Density of SiGe2Sn (Cm) as a function of strain along [100] under uniaxial stress

At which strain along [100] under uniaxial stress does the density of SiGe2Sn (Cm) reach 4.74 g/cm³, within 0.01 g/cm³? We answer this with calculations using PBE in the unnamed code. Runs can be done at -3, -1.5, 0, +1.5 and +3 %, and at no other setting.

The first setting tried is 0 %, which gives 4.70 g/cm³. The next run uses -1.5 % and gives 4.74 g/cm³. This choice follows from two facts: the value so far is too low, and stretching a crystal usually lowers its density. The result meets the target of 4.74 g/cm³ within the tolerance. The search stops here.